# Screening of crystals of three elements for a prescribed density

Among 12 crystals of three elements, one with a density of 5.542 g/cm³ within 0.300 g/cm³ is searched for. Each candidate is calculated in turn with SevenNet-l3i5 using SevenNet. Known values of the mean atomic mass for all candidates are as follows.

```
candidate,structure,mean atomic mass (u)
Ti3GaN2,P6_3/mmc,40.2
ZnSiO3,R32,28.3
GaAgO2,Cmmm,52.4
Lu2BiN,P4/nmm,143.2
In2Cu3Rh3,R-3m,91.1
MnCd4S5,P3m1,66.5
NbBiO5,Cc,54.6
Mg2Zn3O5,Imm2,32.5
ZnAlW2,P4/mmm,115.0
AlNiAg,R3m,64.5
MoSi2C3,Imm2,31.4
LuNbO4,Cmmm,55.3
```

For crystals of three elements, earlier calculations indicate that the density is mostly higher where the mean atomic mass is higher. Candidates are selected with this in mind. First, LuNbO4 is calculated. Its density is 6.996 g/cm³. This is too high, so a crystal with a lower mean atomic mass is taken next: Ti3GaN2, with 40.2 u. It gives 5.615 g/cm³. Ti3GaN2 meets the target of 5.542 g/cm³ with 5.615 g/cm³, after two runs.